Which pressure gives the mean nearest-neighbour distance we want for Al2CoNi (P2_1)

We want the pressure at which Al2CoNi (P2_1) has a mean nearest-neighbour distance of 2.3622 Å, to within 0.0020 Å. To find it we run r2SCAN in VASP at several settings. Only 0, 3, 6 and 9 GPa are available as settings for a run.

We start at 0 GPa and get 2.3753 Å. The current result is too high. It helps to recall that pressure usually brings the atoms closer together. Following that, we moved to 6 GPa, with a result of 2.3522 Å. Drawing a straight line through the last two points puts the target near 3.4 GPa. So we go to 3 GPa, which gives 2.3633 Å. That is close enough to 2.3622 Å to count, so the search ends after three runs.

The table below collects every run mentioned so far, kept in the order it was carried out.

| pressure (GPa) | mean nearest-neighbour distance (Å) |
|---|---|
| 0 | 2.3753 |
| 6 | 2.3522 |
| 3 | 2.3633 |